# Matching a target band gap within crystals of space group C222_1

This section searches 14 crystals of space group C222_1 for a band gap of 2.4 eV, with a tolerance of 0.1 eV. The band gap is calculated for each candidate in turn, with PBEsol in Quantum ESPRESSO 7.5.

The table below gives the mean atomic mass of every candidate, which is known in advance.

\begin{tabular}{lr}
\hline
candidate & mean atomic mass (u) \\
\hline
AlGaIn3P5 & 60 \\
MgZn2S3 & 42 \\
GeO2 & 35 \\
AlGa2AsN2 & 45 \\
SiCO4 & 17 \\
Li2HgGeO4 & 44 \\
Zn3Te2Se & 88 \\
In3As2P & 88 \\
BaSrSi4 & 56 \\
SnSiO4 & 35 \\
CsCuCl3 & 61 \\
CsCuI3 & 115 \\
Na2HgSiO4 & 42 \\
Na2ZnGeO4 & 31 \\
\hline
\end{tabular}

Among crystals of space group C222_1, a higher mean atomic mass has mostly gone with a smaller band gap in earlier results, and the search uses this as a guide.

First, GeO2 is calculated. Its band gap is 3.4 eV.

The result is above the target. The next candidate, BaSrSi4, has a higher mean atomic mass of 56 u and gives 0.0 eV.

The result is below the target. The next candidate, MgZn2S3, has a lower mean atomic mass of 42 u and gives 2.4 eV.

That matches the target of 2.4 eV, and the search stops with this crystal.